Problem: at which strain along [0001] under uniaxial stress does the volume per atom of HfWN2 (P-6m2) reach 10.929 Å³, within 0.010 Å³? We answer this with PBEsol calculations in VASP 6.6.1. Calculations are available only at the following settings: -1.2, 0, +1.2 and +2.4 %.

Starting at +1.2 %, the calculation yields 10.846 Å³.

So far the result is too low. We know that stretching a crystal usually gives it more volume. Following that, the next run uses +2.4 % and yields 10.925 Å³. That value lies close enough to the target of 10.929 Å³, and the search stops after two runs.